This search asks at which biaxial strain in the (010) plane the maximum zone-centre phonon frequency without LO shift of NaLi2Bi3S6 (C2/m) reaches 267.9 cm⁻¹, within 0.6 cm⁻¹. r2SCAN calculations in the unnamed code answer it. A run is possible at -1.5, 0, +1.5 and +3 %, and at no setting in between or beyond.

Starting at 0 %, the calculation gives 262.6 cm⁻¹. Since the value is too low and one run gives no direction, the next run goes to +3 %. It returns 256.5 cm⁻¹. Drawing a straight line through the last two results, we expect the target at about -2.6 %. The run at -1.5 %, the nearest option, yields 267.8 cm⁻¹. This lies within the tolerance, so the search stops.